# Which strain along [11-20] under uniaxial stress gives the wanted volume per atom for TiNb2CN2 (P3m1)

I looked for the strain along [11-20] under uniaxial stress at which TiNb2CN2 (P3m1) has a volume per atom of 10.741 Å³, within 0.009 Å³. The runs used SevenNet-l3i5 in SevenNet. Keep in mind that the settings are limited to -2.4, -1.2, 0, +1.2 and +2.4 %.

First I tried -1.2 %. The result was 10.650 Å³. The value is too low. From physics, stretching a crystal usually gives it more volume. So the next run uses 0 %. The result is 10.697 Å³. A straight line through the two latest results hits the target near +1.1 %. The nearest setting is +1.2 %, and there the result was 10.744 Å³. This lies within the tolerance of the target. The search took three runs.